**Selecting from crystals of space group P4/mmm by formation energy**

Which of 11 crystals of space group P4/mmm has a formation energy of -0.4788 eV/atom, to within 0.1000 eV/atom? To answer this, the formation energy is calculated for one candidate at a time, with r2SCAN in GPAW.

As a guide, the table below shows the mean atomic mass of each candidate, known beforehand.

```
candidate   mean atomic mass (u)
GaAgRe2                      138
ZrTaC2                        74
TiTaAl5W                      68
ZrHfB2                        73
BaSrZrHfO6                    59
VWSi2Ge2                      73
TaCo2Rh                      100
TiTaC2                        63
Ti2TaAlRu4                    88
RbAlF4                        31
Al3Cu2Pt                      67
```

The choice is guided by earlier results for crystals of space group P4/mmm, in which those with a higher mean atomic mass mostly have a higher formation energy as well.

The first candidate is TiTaAl5W, whose formation energy comes out as -0.2549 eV/atom. As the result lies above the target, the next choice is Al3Cu2Pt, with a lower mean atomic mass of 67 u. It gives -0.4713 eV/atom. That matches the target, -0.4788 eV/atom, and the search ends here.